# Selecting a crystal by band gap from crystals of space group P3m1 that contain nitrogen

To find which of 12 crystals of space group P3m1 that contain nitrogen has a band gap of 1.671 eV within 0.200 eV, I calculated the candidates one by one using VASP 6.6.1 at the HSEsol level. The geometry of each crystal comes from a prior relaxation with PBEsol. The mean atomic mass of each candidate is already known and is listed below.

| candidate | mean atomic mass (u) |
|---|---|
| GaBN2 | 27 |
| Sc3AlIn2N6 | 40 |
| Ga2AsN | 57 |
| AlGaAsN | 46 |
| YScN2 | 40 |
| Ga2InN3 | 49 |
| YAlN2 | 36 |
| In5BN6 | 56 |
| ScAlInN3 | 38 |
| Sc2AlGa3N6 | 34 |
| InBN2 | 38 |
| AlBN2 | 16 |

For crystals of space group P3m1 that contain nitrogen, earlier results indicate that the band gap is mostly smaller where the mean atomic mass is higher. I chose the candidates accordingly.

1. I began with Ga2AsN, which gave 0.000 eV.
2. The value was too low. AlGaAsN has a lower mean atomic mass (46 u) and gave 0.000 eV.
3. This is too low, so I turned to a crystal with a lower mean atomic mass: Sc2AlGa3N6, whose mean atomic mass is 34 u. It gave 2.546 eV.
4. To bring the value down, I chose Sc3AlIn2N6, whose mean atomic mass is higher at 40 u. Its result was 1.658 eV.

With this result inside the tolerance, this crystal is the one sought, found after four runs.